Among 9 crystals that contain chlorine, which reaches a minimum direct gap of 4.93 eV to within 0.04 eV? Calculations with Elk 10.4.9 at the PBE level, one crystal at a time, decide it. The geometries come from an earlier r2SCAN relaxation.

Listed below is the mean atomic mass of each candidate, already known:

```
candidate         mean atomic mass (u)
RbCl (rock salt)                  60.5
Cs2ClF (R-3m)                     80.1
K2ICl (P4/mmm)                    60.1
In2ICl (P4/mmm)                   98.0
K2MgCl4 (I4/mmm)                  34.9
CsCl (rock salt)                  84.2
KCl (rock salt)                   37.3
LiCl (rock salt)                  21.2
NaCl (rock salt)                  29.2
```

Earlier results show that, for crystals that contain chlorine, the minimum direct gap is mostly smaller when the mean atomic mass is higher. This guides which candidate comes next.

We start with K2MgCl4, which gives 5.19 eV.

Above the target, hence KCl next, whose mean atomic mass of 37.3 u is higher. Result: 5.20 eV.

KCl took the value further from the target despite its mean atomic mass, so the rule of thumb has limits here. We continue. Since the value is too high, we pick RbCl with its higher mean atomic mass (60.5 u) and obtain 4.96 eV.

The target, 4.93 eV, is met within tolerance, so the search ends with this crystal after three runs.